We search 12 crystals that contain zinc for a formation energy of -0.569 eV/atom, allowing a tolerance of 0.070 eV/atom. Each candidate is treated individually with VASP at the PBEsol level.

Earlier calculations provide the mean nearest-neighbour distance for every candidate, as summarised in the following table.

| candidate | structure | mean nearest-neighbour distance (Å) |
|---|---|---|
| Zn2InPO2 | I4/mmm | 2.1917 |
| Zn4PbTe2Se3 | R3m | 2.5515 |
| VZn3N3 | P6_3/mmc | 1.8799 |
| Hf4ZnAl6Ag | C2/m | 2.7405 |
| VZn3 | Cu3Au type | 2.6626 |
| ZnSnS2 | Pmmm | 2.5919 |
| Zn3AlGaO6 | R3m | 1.9406 |
| MgZn2O3 | P31m | 1.9719 |
| ZnCd9Hg2S12 | Cm | 2.4818 |
| MgZnCd2O4 | Cm | 2.0213 |
| MgZn2Se2S | P3m1 | 2.5926 |
| Zn3CdTeSe2S | Cm | 2.4395 |

For crystals that contain zinc, prior data suggest that the mean nearest-neighbour distance and the formation energy rise together: a larger mean nearest-neighbour distance mostly coincides with a higher formation energy. This relation is used to guide the search.

We begin with Zn2InPO2, for which the formation energy comes out as -0.747 eV/atom. The result being too low, the search proceeds to Zn3CdTeSe2S, whose mean nearest-neighbour distance of 2.4395 Å is larger. It returns -0.570 eV/atom. This crystal is therefore the one sought, and the search ends after two runs.